At which pressure does the lattice parameter c of AlGa2In3AsN5 (P3m1) reach 34.40 Å, within 0.03 Å? Calculations with PBEsol in the unnamed code answer this. The possible settings are 0, 2, 4 and 8 GPa, and no others.

The run at 0 GPa comes first and gives 34.91 Å.

Because pressure usually shortens the lattice parameters, a result that is too high points to 2 GPa. That run gives 34.76 Å.

From a straight line through the last two runs, the estimate is 6.8 GPa. The run at 8 GPa, nearest to it, gives 34.38 Å.

The target, 34.40 Å, is met within tolerance, and the search ends.